### Finding the biaxial strain in the (0001) plane that gives GaInAsP (P3m1) a chosen volume per atom

Here we search for the biaxial strain in the (0001) plane that brings the volume per atom of GaInAsP (P3m1) to 25.207 Å³, to within 0.090 Å³. Each trial is a calculation with r2SCAN in VASP. Only -2.4, -1.2, 0, +1.2 and +2.4 % are available as settings for the runs, and any answer must be chosen from among them.

We begin with a first run at +1.2 %, which gives 24.693 Å³.

Since the result so far is too low and since stretching a crystal usually gives it more volume, the sensible next step is +2.4 %. Running it gives 25.153 Å³. That result is close enough to the target, 25.207 Å³, and the search ends after two runs.